r2SCAN+D3(BJ) calculations in GPAW are run on 17 crystals that contain silicon, one at a time, until one shows a minimum direct gap of 1.1 eV within 0.1 eV. The calculations start from structures that had already been relaxed with PBE+D3(BJ).

The mean atomic mass of each candidate is known in advance and given below.

```
candidate    structure  mean atomic mass (u)
SiPCl             Ima2                  31.5
SiAsCl            Ima2                  46.2
SiGeN2            P3m1                  32.2
SiPBr             Ima2                  46.3
MgSiN2             R3m                  20.1
SiS2              Ibam                  30.7
Mg2SiSe6S           R3                  58.3
Si3Ge3As2P4         Cm                  48.0
SiC           P6_3/mmc                  20.0
SiGeN2F2          Cmmm                  27.8
SiSe2             Ibam                  62.0
SiS2             I-42d                  30.7
ZnSiN2             R3m                  30.4
BaSiN2            P3m1                  48.4
SiSeS             P3m1                  46.4
SiS2            P2_1/c                  30.7
SiC             P6_3mc                  20.0
```

Among crystals that contain silicon, a higher mean atomic mass has mostly gone with a smaller minimum direct gap in earlier results, and the search uses this.

1. The first calculation, for SiPBr, gives a minimum direct gap of 1.5 eV.
2. The result lies above the target. A crystal with a higher mean atomic mass comes next, BaSiN2 (48.4 u), and gives 1.6 eV.
3. Contrary to what its mean atomic mass suggests, the value for BaSiN2 moved away from the target. Factors other than the mean atomic mass matter, and the search goes on. Since the value exceeds the target, we pick Mg2SiSe6S, with a higher mean atomic mass of 58.3 u. Its result is 1.1 eV.

The result meets the target, so this crystal ends the search.